A crystal with a volume per atom of 11.007 Å³, within 0.200 Å³, is sought among 17 crystals of space group R-3 that contain oxygen. One candidate at a time is calculated with r2SCAN in the unnamed code. The mean atomic mass is available for all candidates and appears in the following table.

<table>
<tr><th>candidate</th><th>mean atomic mass (u)</th></tr>
<tr><td>MgHfO3</td><td>50.2</td></tr>
<tr><td>MgTiO3</td><td>24.0</td></tr>
<tr><td>GaInO3</td><td>46.5</td></tr>
<tr><td>Lu2CdSiO6</td><td>58.6</td></tr>
<tr><td>YScO3</td><td>36.4</td></tr>
<tr><td>La2HfPbO6</td><td>76.0</td></tr>
<tr><td>CdGeO3</td><td>46.6</td></tr>
<tr><td>TeSeO6</td><td>37.8</td></tr>
<tr><td>AlBiO3</td><td>56.8</td></tr>
<tr><td>La2MnGaO6</td><td>49.8</td></tr>
<tr><td>La2MgGeO6</td><td>47.1</td></tr>
<tr><td>AlGaO3</td><td>28.9</td></tr>
<tr><td>HfNiO3</td><td>57.0</td></tr>
<tr><td>Li2TaNbO6</td><td>38.4</td></tr>
<tr><td>Li2TaPO6</td><td>32.2</td></tr>
<tr><td>LiBiO3</td><td>52.8</td></tr>
<tr><td>MgZrO3</td><td>32.7</td></tr>
</table>

Earlier results are available for crystals of space group R-3 that contain oxygen. They show that the volume per atom mostly rises with the mean atomic mass, so a higher mean atomic mass points to a larger volume per atom. This guides the selection.

1. Candidate 1 is MgTiO3. Its volume per atom is 10.232 Å³.
2. Since the value is too low, AlGaO3 is taken next for its higher mean atomic mass of 28.9 u. The result is 9.059 Å³.
3. Against expectation, the result for AlGaO3 is further from the target. The mean atomic mass gives only a rough guide. Since the value is too low, GaInO3 is taken next for its higher mean atomic mass of 46.5 u. The result is 11.127 Å³.

This crystal meets the target within the tolerance. The search is complete.